**Screening crystals of space group C2 that contain oxygen for a target bulk modulus**

Which of 8 crystals of space group C2 that contain oxygen has a bulk modulus of 122.34 GPa, within 2.00 GPa? We calculate the bulk modulus one candidate at a time with MACE-MPA-0 in MACE.

For each candidate, the formation energy is already known from earlier calculations:

| candidate | formation energy (eV/atom) |
|---|---|
| MgCdSi4Sn2O12 | -2.44 |
| GeC3O8 | -1.16 |
| GeC2O6 | -1.25 |
| Zr6NbGeO16 | -3.22 |
| SiC3O8 | -1.47 |
| Mg2Zn3CdO6 | -1.88 |
| Na2AlInSi4O12 | -2.72 |
| SnC3O8 | -1.15 |

For crystals of space group C2 that contain oxygen, earlier results suggest that the bulk modulus is mostly lower where the formation energy is higher, and the search follows this trend. The first result, for MgCdSi4Sn2O12, is 94.84 GPa. Since the value falls short, we try Zr6NbGeO16, whose formation energy is lower at -3.22 eV/atom. It gives 199.15 GPa. A linear estimate from the last two points suggests a formation energy near -2.65 eV/atom. Of those left, Na2AlInSi4O12, at -2.72 eV/atom, comes closest and yields 106.86 GPa. The search closes here with no crystal found. Based on the results and the search rule, the wanted crystal should have a formation energy between -3.22 eV/atom and -2.72 eV/atom. No remaining candidate lies there, and the nearest value came from Na2AlInSi4O12, with 106.86 GPa.